This part of the report searches for the biaxial strain in the (0001) plane that gives MoTeSe (P-6m2) a density of 7.60 g/cm³, within 0.01 g/cm³, based on calculations with PBE+D3(BJ) in GPAW 26.7.0. Only the settings 0, +0.5, +1 and +1.5 % were available for the runs.

A first run was made at 0 % and gave 7.72 g/cm³.

Physics gives a clear hint here: stretching a crystal usually lowers its density. With the value too high, the next setting to try was +0.5 %, and it produced 7.66 g/cm³.

A linear estimate from the last two runs puts the target near +1.00 %, so I chose the nearest available setting, +1 %, where the result is 7.60 g/cm³.

This meets the target of 7.60 g/cm³ within the tolerance, which brought the search to an end.

The table below lists all of the runs described above, in the order in which they were carried out.

```
strain (%)  density (g/cm³)
0                      7.72
0.5                    7.66
1                      7.60
```